**Adjustment of the band gap of AlGaIn2O6 (R3) by strain along [11-20] under uniaxial stress**

At which strain along [11-20] under uniaxial stress does the band gap of AlGaIn2O6 (R3) come to 2.146 eV, to within 0.002 eV? Calculations with PBEsol in VASP are used to answer this. Calculations are available only at the following settings: -3, -1.5, 0, +1.5 and +3 %.

At 0 %, the initial calculation yields 2.118 eV. This is below the target. Since a single run does not show which direction to take, a second run is made at +3 %. It gives 1.970 eV.

Since the value moved away from the target, the next setting, −1.5 %, is chosen on the other side. The result is 2.145 eV. The result is within the tolerance, so no further run is needed. In total, three runs were made.